## Which of the crystals that contain aluminium reaches the wanted band gap

The question here is which of 10 crystals that contain aluminium has a band gap of 1.672 eV, within 0.100 eV. The band gap was calculated with PBE in GPAW 26.7.0, for one candidate at a time. The crystal structures used here had been relaxed beforehand with LDA. The following table gives the known mean atomic mass of each candidate.

| candidate | structure | mean atomic mass (u) |
|---|---|---|
| NbAlCo6 | P4/mmm | 59.19 |
| TiTaAl4 | Amm2 | 56.12 |
| ScAlN2 | P4/mmm | 24.99 |
| Al2S3 | R-3 | 30.03 |
| AlRe2B2 | Cmmm | 84.20 |
| Ga3AlN4 | Cm | 36.52 |
| ScAlInN3 | P3m1 | 38.13 |
| Lu2AlGaO6 | P-6m2 | 54.26 |
| AlIr | R-3m | 109.60 |
| AlPtPb | Imma | 143.09 |

Among crystals that contain aluminium, a higher mean atomic mass mostly goes with a smaller band gap, according to earlier results. This guides which candidate to try next.

For the first candidate, Ga3AlN4, the calculation yields a band gap of 2.704 eV. This is above the target, so we turned to NbAlCo6, whose mean atomic mass of 59.19 u is higher. Its result is 0.000 eV. A linear estimate from the last two results places the target near a mean atomic mass of 45.17 u. The closest remaining candidate is ScAlInN3, at 38.13 u, which gives 1.721 eV. This crystal therefore meets the requirement, and no further candidates need to be calculated.